The question is which biaxial strain in the (100) plane brings the band gap of CuBSe2 (I-42d) to 2.06 eV, within 0.02 eV. It is answered with TASK in VASP 6.6.1. Structure relaxation was done with HSE06 prior to the calculations listed here. Values are available at -4.5, -3, -1.5 and 0 %. Other settings have no entries.

First run: at 0 %, 2.11 eV. The first result, from an end setting, was too high. Settings on one side are all that is left. We try −3 % next. The result is 1.90 eV. The runs at −3 % and 0 % are on either side of the target. A run at −1.5 % in between gives 2.00 eV. No setting meets the target. −1.5 % and 0 % are neighbours, and the target of 2.06 eV lies between their results. Neither result is within the tolerance. The closest is 0 %, with 2.11 eV. A straight line between the two results reaches 2.06 eV at about −0.7 %.